We determine the biaxial strain in the (111) plane for which the mean nearest-neighbour distance of BaTaO3 (cubic perovskite) equals 2.170 Å within 0.001 Å, and we do so by running LDA calculations in VASP 6.6.1. Only the settings -2, -1, 0, +1 and +2 % are open to us for calculations.

At 0 %, our first run yields 2.190 Å. So far the result is too high. We know that stretching a crystal usually moves its atoms apart. This points to -2 %, which yields 2.169 Å. This lies within the tolerance of the target, so the search ends after two runs. Interpolation between the runs places the exact value of 2.170 Å at about -1.90 %.